Aim of these runs: find the share of V replaced by Mo at which the lattice parameter a of V3Pd (Pm-3n) comes to 4.800 Å within 0.002 Å. Method: r2SCAN, program: the unnamed code. My calculations are restricted to 0, 4.17, 8.33 and 16.67 %, so the answer has to come from those runs.

Run 1, at 0 %, gives 4.781 Å. Result of the first run too low, and that run used the extreme setting at its end of the range. So I can only move one way. 4.17 % gives 4.790 Å. The linear estimate from the last two runs is about 8.8 %. Nearest setting available: 8.33 %. Result: 4.800 Å. Close enough to 4.800 Å. I stop the search after three runs.

I list the runs above again in the table, in the order in which they were made.

```
share replaced (%)  a (Å)
0                   4.781
4.17                4.790
8.33                4.800
```